# TaVN2 (P-6m2): adjusting the pressure to set the mean nearest-neighbour distance

The task is to find the pressure that gives TaVN2 (P-6m2) a mean nearest-neighbour distance of 2.118 Å within 0.002 Å. Each run is a PET-MAD-S 1.6 calculation in UPET 0.3.1. The set of possible settings is fixed: 0, 3, 6 and 12 GPa.

A first calculation at 0 GPa returns 2.133 Å. So far the value is too high. The next setting follows from the fact that pressure usually brings the atoms closer together, which points to 6 GPa. Its result is 2.117 Å. The search ends at 6 GPa, where the value of 2.117 Å meets the target. It needed two runs.